The electronic permittivity of WS2 (R3m) is to be brought to 10.694, within 0.020, by a suitable choice of biaxial strain in the (0001) plane. The calculations use r2SCAN+D3(BJ) in the unnamed plane-wave code. Runs are possible at -2.25, -1.5, -0.75 and 0 %, and not at any setting in between.

At -1.5 %, the first run yields 10.588.

The value is below the target, and a single run does not show which way to go. A second run at 0 % gives 10.812.

A linear estimate from the last two results places the target near -0.79 %, so the next run is at -0.75 %, the closest setting. It gives 10.688.

Since this falls within the tolerance, the search is complete after three runs.

The runs described so far are gathered below, listed in the order in which they were performed.

```
strain (%)  electronic relative permittivity
-1.5                                  10.588
0                                     10.812
-0.75                                 10.688
```